Question: at which strain along [0001] under uniaxial stress does the mean nearest-neighbour distance of Ti2GeC (P6_3/mmc) reach 2.2538 Å, within 0.0004 Å? Calculations with PBEsol in GPAW 26.7.0 are used to answer it. Only the following settings can be checked: -2.25, -1.5, -0.75 and 0 %.

A first calculation at 0 % returns 2.2600 Å. So far the value is too high, and stretching a crystal usually moves its atoms apart. On that basis −1.5 % is next. Outcome: 2.2539 Å. Since this is within tolerance, the search ends after two runs.